Out of 8 vanadium vacancies, the goal is one with a defect formation energy of 2.71 eV, within 0.10 eV. Candidates are calculated one after another with PBE in Quantum ESPRESSO 7.5.

Here are the maximum shifts of a host atom of the candidates, taken from calculations done before:

```
candidate	crystal structure	defect	max. shift of a host atom (Å)
V3Al	Pm-3n	V vacancy, cell of 31 atoms	0.145
V3CN2	P-3m1	V vacancy (next to 6 N), cell of 23 atoms	0.111
V	bcc	V vacancy, cell of 31 atoms	0.155
VPt3	Cu3Au type	V vacancy, cell of 31 atoms	0.010
Li2VZnO4	P-6m2	V vacancy, cell of 31 atoms	0.473
VNiSi	half-Heusler	V vacancy, cell of 23 atoms	0.068
ZrVSi	P4/nmm	V vacancy, cell of 23 atoms	0.026
Nb2VCN2	I4/mmm	V vacancy, cell of 29 atoms	0.122
```

For vanadium vacancies, previous results suggest that the maximum shift of a host atom and the defect formation energy tend to rise together. So a candidate with a larger maximum shift of a host atom is likely to have a higher defect formation energy as well.

The calculation for the V vacancy in V3Al, the first candidate, gives 2.10 eV. We are below the target, so I chose the V vacancy in V, which has a larger maximum shift of a host atom (0.155 Å). The calculation gives 2.38 eV. The result is below the target, so I moved to a crystal with a larger maximum shift of a host atom, namely the V vacancy in Li2VZnO4 (0.473 Å). That gives 6.16 eV. So the search ends without a hit. Going by the results so far and the rule that guided the search, the crystal we want should have a maximum shift of a host atom between 0.155 Å and 0.473 Å, but none of the candidates left untried falls in that window. The closest we got was the V vacancy in V's, at 2.38 eV, after three runs.